Aim: find the biaxial strain in the (001) plane at which Pb2SeS (P4/nmm) has a band gap of 0.559 eV (tolerance 0.010 eV). Method: r2SCAN, run in GPAW. Possible settings for the runs: -1.5, -0.75, 0, +0.75 and +1.5 % only.

Run 1, at 0 %, gives 0.579 eV. That is above the target. With only one point the direction is unclear, so a second run at +0.75 %, giving 0.628 eV. The value moved the wrong way. Switched to the opposite side, -0.75 %, which gives 0.525 eV. Result: no setting found. -0.75 % and 0 % bracket the target of 0.559 eV but both miss it by more than the tolerance, and no setting lies between them. Best is 0 % (0.579 eV). Linear estimate for the target: about -0.28 %.